## Finding a crystal with a chosen band gap among crystals of space group P3m1

Problem: among 13 crystals of space group P3m1, find one with a band gap within 0.080 eV of 1.643 eV. Method: r2SCANh, in VASP, calculating one candidate after another. The crystal structures used here had been relaxed beforehand with PBEsol.

The table below lists the candidates with their mean atomic mass, which is already known.

| candidate | mean atomic mass (u) |
|---|---|
| Mg2Hg2SeS3 | 78.12 |
| ScInN2 | 46.95 |
| Zn2Hg2SeS3 | 88.39 |
| GaInP2 | 61.62 |
| ScAlInN3 | 38.13 |
| Zn2Cd2TeSe2S | 84.15 |
| MgCd2Se3 | 81.01 |
| GaInN2 | 53.14 |
| MgZnTe2 | 86.22 |
| Zn3TeSeS | 72.46 |
| CuAgB2H8 | 16.76 |
| Cu2AuI3 | 117.46 |
| Zn2Pb2TeSe2S | 107.85 |

We can be guided by a trend seen before in crystals of space group P3m1: those with a higher mean atomic mass mostly have a smaller band gap.

For the first candidate, Zn2Hg2SeS3, we obtain a band gap of 0.702 eV. Since the value is too low, we look for a lower mean atomic mass. GaInP2, at 61.62 u, gives 1.581 eV. After two runs, GaInP2 reaches 1.581 eV, which meets the target.